So, for Be2GaCo4Ge (R-3m), we're looking for the thickness of a film with (11-20) faces where the density of states near the Fermi level comes out at 0.96 states/eV per atom, within 0.05 states/eV per atom. Each run is a PBEsol calculation in GPAW 26.7.0. Here the choice is fixed in advance: a run is possible at 3.8, 5.8, 7.7 and 9.6 Å and at no other setting.

We start at 9.6 Å and get 0.67 states/eV per atom. Look at where we started: an end of the range, and the value was already too low. Only one direction is left, so we go to 7.7 Å, which gives 0.83 states/eV per atom. We moved toward the target but fell short. Continuing in the same direction to 5.8 Å gives 0.99 states/eV per atom. So we are within the tolerance of the target and can stop here.